**Tuning the mean nearest-neighbour distance of AlGa2P3 (P3m1) by biaxial strain in the (0001) plane**

At which biaxial strain in the (0001) plane does the mean nearest-neighbour distance of AlGa2P3 (P3m1) come to 2.3630 Å, within 0.0010 Å? Calculations with MACE-MPA-0+D3(BJ) in MACE 0.3.16 answer this. Runs are available only at the following settings: -1.2, 0, +1.2 and +2.4 %.

The first calculation is done at 0 % and comes out at 2.3560 Å.

The value so far is too low. Since stretching a crystal usually moves its atoms apart, the next setting to try is +1.2 %, and it gives 2.3630 Å. That is within the tolerance of the target, so the search ends after two runs in total.